## Pressure and the volume per atom of SrSe (rock salt)

The aim was to find the pressure at which the volume per atom of SrSe (rock salt) reached 27.055 Å³, within 0.200 Å³. Each run was a PBE calculation in VASP. The calculations could be set up only at the following settings: 0, 2, 4 and 8 GPa.

The starting point was 0 GPa, where the value came out as 31.302 Å³. The value so far was too high. Since pressure lowers the volume per atom, the next run used 4 GPa, which gave 28.852 Å³. A linear estimate from the last two runs put the target at about 6.9 GPa, so the next run was at 8 GPa, the closest setting available. It gave 27.129 Å³. The result matched the target of 27.055 Å³ within the tolerance, and no further runs were made.